To find where the maximum zone-centre phonon frequency without LO shift of C (diamond) comes to 1330 cm⁻¹, within 2 cm⁻¹, we vary the biaxial strain in the (111) plane and calculate each setting with PBE in ABINIT. Each candidate setting must come from this list: -1, -0.5, 0, +0.5 and +1 %.

A first calculation at 0 % yields 1294 cm⁻¹.

That is too low, and one run does not show which way to go, so we try -0.5 %. It gives 1311 cm⁻¹.

A linear estimate places the target around -1.06 %. We take the nearest setting, -1 %, and obtain 1329 cm⁻¹.

This one is within the tolerance, and the search finishes.